The task is to pick from 10 crystals of three elements one whose minimum direct gap is 0.799 eV, to within 0.100 eV. I run r2SCAN calculations in GPAW for one candidate after another. From earlier calculations, the candidates have the following mean nearest-neighbour distances.

| candidate | structure | mean nearest-neighbour distance (Å) |
|---|---|---|
| ZrHf2O6 | Immm | 2.1906 |
| NaGaS2 | I-42d | 2.4125 |
| Ga7InP8 | P3m1 | 2.3852 |
| KNbSe3 | R3m | 2.6258 |
| Mg3ZnO4 | Cmmm | 2.1024 |
| HgZnTe2 | P6_3mc | 2.6927 |
| ScAgO2 | R-3m | 2.0873 |
| BaCu2Se2 | I4/mmm | 2.6852 |
| Mg4ZnO5 | I4/m | 2.0975 |
| NaAlTe2 | I-42d | 2.7457 |

Among crystals of three elements, a larger mean nearest-neighbour distance has mostly gone with a smaller minimum direct gap in earlier results, and this guides my choice.

I start with Mg3ZnO4, whose minimum direct gap comes out as 4.221 eV. The result is above the target. Next I try BaCu2Se2, whose mean nearest-neighbour distance is larger (2.6852 Å), and obtain 0.643 eV. The value is too low, so the next candidate is KNbSe3, with a smaller mean nearest-neighbour distance of 2.6258 Å. It yields 0.835 eV. This crystal meets the requirement, and the search ends.